The density of 11 crystals that contain nitrogen is calculated one by one with SevenNet-l3i5 (SevenNet) until one reaches 7.766 g/cm³ within 0.400 g/cm³. Candidates with their known mean atomic mass:

| candidate | mean atomic mass (u) |
|---|---|
| Sc2GaInN4 (P2/m) | 41.3 |
| Ti2MoN3 (Immm) | 39.0 |
| YSc3AlN5 (Cm) | 32.1 |
| Y2ScInN4 (R3m) | 49.2 |
| Lu2BiN (P4/nmm) | 143.2 |
| ScAl2N3 (P-3m1) | 23.5 |
| Al5BN6 (R3) | 19.1 |
| CrMo7N8 (P3m1) | 52.2 |
| Hf4W2C3N3 (Pm) | 96.6 |
| ZrMoN2 (Pnnm) | 53.8 |
| HfTiTa2N4 (P2/m) | 80.5 |

Earlier results for crystals that contain nitrogen show that a higher mean atomic mass mostly goes with a higher density. This guides the choice of candidates here. Start with YSc3AlN5: 4.545 g/cm³. This is too low, so the next candidate has a higher mean atomic mass: ZrMoN2, with 53.8 u. It gives 7.884 g/cm³. This is the crystal sought. Search closed.